Memo: share of Ru replaced by Os needed to reach a target volume per atom for RuP2 (Pnnm)

Question: at which share of Ru replaced by Os does the volume per atom of RuP2 (Pnnm) reach 14.489 Å³, within 0.010 Å³? Calculations with PBEsol in the unnamed plane-wave code are used to answer it. Only the following settings can be checked: 0, 25, 50, 75 and 100 %.

The first run, at 0 %, gives 14.284 Å³. Too low at the extreme setting means every candidate left lies on one side of it. The next run uses 50 % and returns 14.424 Å³.

From the last two points, a linear estimate places the target at about 73 %. The run at 75 %, the closest setting, returns 14.491 Å³. Since this is within tolerance, the search ends after three runs.